Finding the strain along the line at right angles to a shortest lattice vector under uniaxial stress that gives GeSb2Te3Se (single layer) a chosen minimum direct gap

The target is a minimum direct gap of 0.787 eV for GeSb2Te3Se (single layer), with a tolerance of 0.010 eV. Runs with PBEsol in VASP are made at different values of the strain along the line at right angles to a shortest lattice vector under uniaxial stress until it is met. Calculations are available only at 0, +1.2, +2.4 and +3.6 %.

Starting at +1.2 %, the calculation returns 0.706 eV.

The result lies below the target. A single run gives no direction, so the next run is at 0 %. This yields 0.793 eV. This result is within the tolerance. No further run is needed.